# The biaxial strain in the (10-10) plane required for a prescribed mean nearest-neighbour distance in MoP (WC type)

This search targets a mean nearest-neighbour distance of 2.4255 Å (within 0.0020 Å) for MoP (WC type) by varying the biaxial strain in the (10-10) plane. All runs use PET-OMAD-S in UPET 0.3.1. For this question I was limited to -3, -2, -1 and 0 %.

I begin at 0 %, where I find 2.4386 Å. At this point my result was too high. It is known that stretching a crystal usually moves its atoms apart, so the next setting I chose was −1 %, and it yielded 2.4260 Å. The result agrees with 2.4255 Å within the tolerance, which concluded the search. In total I made two runs.